Finding the biaxial strain in the (001) plane that gives Ga3InSbN3 (Cm) the wanted strain normal to the plane

Here the target is a strain normal to the plane of −1.2 % for Ga3InSbN3 (Cm), within 0.3 %, and the quantity we vary is the biaxial strain in the (001) plane. Calculations are done with AM05 in SIESTA 5.4.2. Keep in mind that calculations are available only at -2.4, -1.2, +1.2 and +2.4 %, so the answer has to be one of these settings.

At −2.4 %, the first calculation yields 2.6 %. So far the result is too high. Recall that a crystal that is stretched in a plane usually gets thinner across it. Following that, we try −1.2 % next and obtain 1.2 %. From the last two runs, a linear estimate gives roughly +0.9 %. The closest available choice is +1.2 %, where we find −1.2 %. This is within the tolerance, so the search stops here.